The strain along [0001] under uniaxial stress is varied until the calculated electronic permittivity of WMoS4 (P-6m2) comes within 0.1 of 11.7. All runs use PBE+D3(BJ) in VASP. The admissible settings for a run are limited to 0, +1.2, +2.4 and +3.6 %.

Starting at 0 %, the calculation gives 12.2. At the limit of the range the value obtained was higher than required. The search therefore moves inward to +1.2 %, for which the calculation gives 11.9. Drawing a straight line through the two latest results gives about +2.0 % for the target. The run is made at +2.4 %, the nearest available setting, and yields 11.7. As this is within the tolerance of the target value, no further runs were made. The search required three runs.